## Screening films with (010) faces that contain oxygen by ionisation energy

The task is to find which of 12 films with (010) faces that contain oxygen has an ionisation energy of 6.8 eV, within 0.2 eV. The ionisation energy is calculated for one candidate at a time with LDA in SIESTA 5.4.2. The relaxation of the structures was carried out with PBE, before the calculations reported here.

We start from the band gap of the candidates, taken from earlier calculations and collected in the table below.

```
candidate,crystal structure,film,band gap (eV)
ZrHfO4(010),P2_1/m,3.6 Å,3.6
ZrO2(010),Pca2_1,15.3 Å,3.2
Y2O3(010),Pbcn,5.8 Å,2.7
Cs3ClO(010),Pnma,9.0 Å,1.5
Li2AlGaO4(010),C2/m,4.3 Å,1.9
TaNbO5(010),P2_1/m,3.9 Å,2.6
Li2TaNbO6(010),Amm2,10.0 Å,2.8
ZrTiPb2O6(010),Amm2,12.0 Å,2.4
YTaO4(010),P2/c,16.6 Å,4.0
Ta2O5(010),Pmmn,6.6 Å,1.7
Si2N2O(010),Cmc2_1,11.1 Å,2.9
HfNbO4(010),Pmmn,7.2 Å,0.2
```

Earlier results for films with (010) faces that contain oxygen show that those with a larger band gap mostly have a higher ionisation energy. This guides which candidate to try next. For the first candidate, Li2TaNbO6(010), the calculation gives 7.8 eV. That is too high, so the next candidate has a smaller band gap: ZrTiPb2O6(010), with 2.4 eV. It gives 5.5 eV. Fitting a straight line to the last two results places the target at a band gap of about 2.6 eV. TaNbO5(010), at 2.6 eV, is the closest of those left, and its result is 6.9 eV. This is the crystal the search was looking for.